Finding the biaxial strain in the (001) plane that gives HfNb2Pb3O9 (Cmmm) the wanted density

For HfNb2Pb3O9 (Cmmm), the task is to tune the biaxial strain in the (001) plane until the density is 8.99 g/cm³ to within 0.02 g/cm³. The calculations were done with MACE-MPA-0 in MACE. For reference, the setup only allows runs at -3, -2, -1 and 0 %.

The first setting tried is 0 %, which gives 8.88 g/cm³. As the value is too low and stretching a crystal usually lowers its density, the search shifts to -1 %. That run gave 8.98 g/cm³. Good enough, as it's inside the tolerance, and the search ends there.